Among 9 crystals of two elements, a crystal with a band gap of 2.6 eV, within 0.2 eV, was sought. Candidates were calculated one after another with G0W0@PBE in ABINIT 10.8.3. The geometries used here came from an earlier relaxation with LDA. Each candidate was listed with its mean atomic mass, which was known beforehand.

| candidate | mean atomic mass (u) |
|---|---|
| AlSb (wurtzite) | 74.37 |
| Na2S (antifluorite) | 26.01 |
| MgTe (P6_3/mmc) | 75.95 |
| Ag2Se (Pn-3m) | 98.24 |
| TiO2 (P4_2/nmc) | 26.62 |
| SrO (rock salt) | 51.81 |
| CdF2 (fluorite) | 50.14 |
| MgO (zinc blende) | 20.15 |
| K2S (antifluorite) | 36.75 |

The choice of candidates followed earlier results for crystals of two elements, in which a higher mean atomic mass mostly came with a smaller band gap.

The first candidate was CdF2, with a band gap of 5.8 eV. Since the value was above the target, the search moved to a higher mean atomic mass with Ag2Se, at 98.24 u, which gave 2.7 eV. This crystal was the one sought, and no further candidates were examined.